# Search for a target maximum atomic spin moment among films with (10-10) faces

This section identifies which of 14 films with (10-10) faces has a maximum atomic spin moment of 3.40 μB, within 0.09 μB. The maximum atomic spin moment is calculated for one candidate at a time with PBEsol in GPAW 26.7.0. The crystal structures were relaxed beforehand with PBE. Each candidate's density of states near the Fermi level has been determined in earlier calculations. The values are as follows.

\begin{tabular}{lrrr}
\hline
candidate & crystal structure & film & DOS within 0.2 eV of the Fermi level (states/eV per atom) \\
\hline
Nb3Mn3Bi2As4(10-10) & – & 9 Å, Bi at the surface & 0.78 \\
CoCu(10-10) & NiAs type & 8.6 Å & 1.01 \\
Co4Rh(10-10) & – & 11 Å, Rh at the surface & 1.02 \\
MnSb(10-10) & NiAs type & 3.5 Å & 0.46 \\
Nb3Mn3Sn2As4(10-10) & – & 9 Å, Sn at the surface & 0.86 \\
Co(10-10) & hcp & 10.8 Å & 0.95 \\
FePt(10-10) & R-3m & 4.7 Å & 0.94 \\
MnBi(10-10) & – & 11 Å, Bi at the surface & 0.52 \\
Nb3Mn3As4P2(10-10) & – & 9 Å, P at the surface & 0.75 \\
NbMnAs2(10-10) & – & 9 Å, As at the surface & 0.76 \\
Mn3Bi2As(10-10) & – & 11 Å, As at the surface & 0.48 \\
Mn3Bi2P(10-10) & – & 11 Å, P at the surface & 0.51 \\
AlCo(10-10) & R-3m & 3.9 Å & 1.04 \\
Ta4V2C3(10-10) & – & 8 Å, V at the surface & 0.72 \\
\hline
\end{tabular}

The choice of candidates rests on a trend seen in earlier results for films with (10-10) faces, where a higher density of states near the Fermi level mostly comes with a smaller maximum atomic spin moment.

The initial calculation, for Ta4V2C3(10-10), yields 1.19 μB. As the result falls short of the target, the next candidate has a lower density of states near the Fermi level. This is MnSb(10-10), at 0.46 states/eV per atom, which gives 3.42 μB. The result matches the target of 3.40 μB within the tolerance, so this is the crystal that was looked for.